**Tuning the density of K (bcc) by share of K replaced by Li**

The question is which share of K replaced by Li brings the density of K (bcc) to 0.940 g/cm³, within 0.001 g/cm³. Each run uses PBEsol in GPAW 26.7.0. Available settings for runs: 0, 25, 50, 75 and 100 %, and none in between.

The search starts at 25 % and gets 0.937 g/cm³. That is too low, and one run does not show which way to go. A second run at 75 % gives 0.778 g/cm³. The change moved the result away from the target. At 0 %, on the opposite side, it is 0.940 g/cm³. That meets the target of 0.940 g/cm³ within tolerance. The search stops here, after three runs.